Using LDA in Quantum ESPRESSO 7.5, we look for the share of Se replaced by Te that brings the volume per atom of ZnSe (zinc blende) to 24.20 Å³, within 0.30 Å³. The set of allowed settings is limited to 0, 25, 50, 75 and 100 %.

We start at 25 %. This gives 22.89 Å³. This is too low, and a single run does not show which way to go. So a second run is made at 75 %. It gives 25.64 Å³. A linear estimate from the last two runs puts the target near 49 %. The nearest setting we can use is 50 %. It gives 24.24 Å³. This is within the tolerance, so the search ends after three runs.